The aim is to identify the number of layers for which the effective electron mass of CdCl2 (P-4m2) equals 0.427 mₑ to within 0.009 mₑ. This is addressed by calculations with the unnamed code at the PBE+D3(BJ) level. Runs are possible at 1, 2, 3 and 5 layers only, and no other settings were considered.

The initial run is performed at 5 layers and gives 0.393 mₑ.

Since the value at the extreme setting used first was too low, the search was continued on the only remaining side, with 2 layers. A value of 0.465 mₑ was obtained.

A setting between 2 layers and 5 layers is required, since the target lies between their results. At 3 layers, 0.425 mₑ is obtained.

This is within the tolerance of the target, 0.427 mₑ, and the search was ended after three runs.